Among 8 crystals of space group I-4, which one reaches a band gap of 2.90 eV within 0.10 eV? The band gap is calculated for a single candidate at a time, using MS-PBEl in VASP. Before starting, we gather the mean nearest-neighbour distances of the candidates from earlier calculations, as shown in the table below.

| candidate | mean nearest-neighbour distance (Å) |
|---|---|
| YScV2O8 | 1.833 |
| AgSnBO4 | 1.683 |
| HfGe5N8 | 1.861 |
| AgPbBO4 | 1.697 |
| AgSiBO4 | 1.638 |
| Cd2GeSnAs4 | 2.537 |
| Ga2CuAgSe4 | 2.464 |
| AgGeBO4 | 1.654 |

Earlier results for crystals of space group I-4 show that those with a larger mean nearest-neighbour distance mostly have a smaller band gap, and we use this to guide the choice.

AgSnBO4 goes first, with a band gap of 0.81 eV. To bring the result up, we choose AgSiBO4, whose mean nearest-neighbour distance is smaller at 1.638 Å. The calculation gives 2.84 eV. This is the crystal we were looking for, and the search ends here.